### Among crystals of space group P3m1, a crystal with a given minimum direct gap

Among 11 crystals of space group P3m1, the aim is to find one with a minimum direct gap of 1.193 eV, within 0.040 eV, by calculating the minimum direct gap with LDA (VWN) in FLEUR for one candidate after another. Before these calculations, the structures were relaxed with another method, PBEsol.

Already known for each candidate is the mean atomic mass, given in the following table.

\begin{tabular}{lr}
\hline
candidate & mean atomic mass (u) \\
\hline
Zn5HgS6 & 60.0 \\
YScAlN3 & 33.8 \\
Ga3AsP2 & 57.7 \\
Al2GaInN4 & 36.8 \\
MgZnHgS3 & 64.4 \\
MgCd2Se3 & 81.0 \\
MgZnSe2 & 61.9 \\
Cd2HgS3 & 86.9 \\
ScAl2N3 & 23.5 \\
Be2HgS3 & 52.5 \\
MgSiN2 & 20.1 \\
\hline
\end{tabular}

The choice is guided by earlier results for crystals of space group P3m1: in these, a higher mean atomic mass mostly comes with a smaller minimum direct gap.

For MgCd2Se3, the first candidate, the result is 0.820 eV. Too low a result calls for a lower mean atomic mass, and MgZnHgS3, with 64.4 u, gives 0.782 eV. Here the rule of thumb fails: MgZnHgS3 moved the result away from the target, and the mean atomic mass is clearly not all that counts. The search proceeds. Since the result is too low, the next candidate has a lower mean atomic mass. This is Be2HgS3, at 52.5 u, and it gives 1.025 eV. Linear estimation from the last two results suggests a mean atomic mass of about 44.3 u. Nearest among those left is Al2GaInN4, with 36.8 u, which gives 1.208 eV. The crystal thus meets the target within the tolerance, and the search ended.